Calculations with SevenNet-0+D3(BJ) in SevenNet serve to locate the pressure at which BaCaHf2O6 (I-42m) reaches a lattice parameter c of 8.3165 Å, within 0.0020 Å. Runs are possible at 0, 1.5, 3 and 4.5 GPa only, so the answer has to be one of these settings.

The search begins at 0 GPa, with a result of 8.3336 Å. With the value too high, the choice of the next setting follows from the fact that pressure usually shortens the lattice parameters. It is 1.5 GPa, with a result of 8.3175 Å. That result lies close enough to 8.3165 Å, so no further run is needed.